The question is at which biaxial strain in its plane the mean nearest-neighbour distance of LiBiCl4 (single layer) reaches 2.6996 Å, within 0.0020 Å. Calculations with PBE in Quantum ESPRESSO answer it. Calculations are available only at -1.5, -0.75, 0, +0.75 and +1.5 %, so the answer must be chosen from these settings.

A first calculation at 0 % yields 2.6886 Å. It is known that stretching a crystal usually moves its atoms apart. The present value is too low, so the search moves to +0.75 % and obtains 2.6987 Å. This meets the target of 2.6996 Å within the tolerance, and no further runs are needed.